**Selecting from crystals that contain tungsten by their densities of states near the Fermi level**

Among 10 crystals that contain tungsten, we look for one whose density of states near the Fermi level comes to 0.870 states/eV per atom, allowing 0.020 states/eV per atom. The density of states near the Fermi level is obtained with PBE in SIESTA 5.4.2, candidate by candidate. The crystal structures had been relaxed beforehand with PBEsol. For every candidate the mean atomic mass is known in advance. The values are given below.

```
candidate         mean atomic mass (u)
Ta2W2CN3 (P3m1)                  97.95
CrWO6 (P4/mmm)                   41.48
WMo2 (P-3m1)                    125.25
WMo (Cmmm)                      139.90
W4C3 (R-3m)                     110.20
IrWO5 (Amm2)                     65.15
W3Mo2 (I4/mmm)                  148.68
Cr3W4 (C2/m)                    127.34
Sr2CoWO6 (Fm-3m)                 51.40
AgW4 (I4/mmm)                   168.65
```

Among crystals that contain tungsten, a higher mean atomic mass has mostly gone together with a higher density of states near the Fermi level in earlier results, and the search makes use of this.

We begin with W3Mo2, which gives 0.499 states/eV per atom. The result lies below the target. The next candidate therefore has a higher mean atomic mass, namely AgW4 at 168.65 u, and gives 0.883 states/eV per atom. This crystal is the one sought, and the search ends after two runs.